**Worked example: choosing from crystals of two elements by minimum direct gap**

We are given 12 crystals of two elements and wish to find one whose minimum direct gap lies within 0.200 eV of 4.504 eV. The minimum direct gap is computed for a single candidate at a time, with PBEsol+D3 in PySCF 2.15.1. The crystal structures had been relaxed beforehand with PBEsol. The known mean atomic masses of the candidates are these.

| candidate | mean atomic mass (u) |
|---|---|
| AlN (wurtzite) | 20.5 |
| SiC (zinc blende) | 20.0 |
| CuCl (wurtzite) | 49.5 |
| CdS (zinc blende) | 72.2 |
| SnC (P6_3mc) | 65.4 |
| CdTe (zinc blende) | 120.0 |
| MgO (rock salt) | 20.2 |
| CuCl (zinc blende) | 49.5 |
| GeO2 (P3_221) | 34.9 |
| Rb3Sb (Fm-3m) | 94.5 |
| AlN (rock salt) | 20.5 |
| Li2Te (antifluorite) | 47.2 |

In earlier results for crystals of two elements, those with a higher mean atomic mass have mostly had a smaller minimum direct gap, so we choose candidates with this in mind.

Starting with CdS, the calculation gives 0.955 eV.

That is too low, so we turn to a crystal with a lower mean atomic mass: SiC, whose mean atomic mass is 20.0 u. It gives 4.466 eV.

That matches the target of 4.504 eV, so this crystal is the one sought.